The Fermi velocity of AgAuPd2 (C2/m) should come to 5.92 ×10⁵ m/s, within 0.02 ×10⁵ m/s. I search over the pressure, with vdW-DF-cx in SIESTA. I can only run the calculation at 0, 5, 10 and 15 GPa.

At 0 GPa the result is 5.52 ×10⁵ m/s.

Since the first run sat at an extreme setting and gave too low a value, only one direction is left to search. The next run used 5 GPa. It gave 5.67 ×10⁵ m/s.

From a straight line through the last two runs: about 13.3 GPa. Next run at 15 GPa, the closest I can use. Result: 5.91 ×10⁵ m/s.

That meets the target of 5.92 ×10⁵ m/s, and I end the search.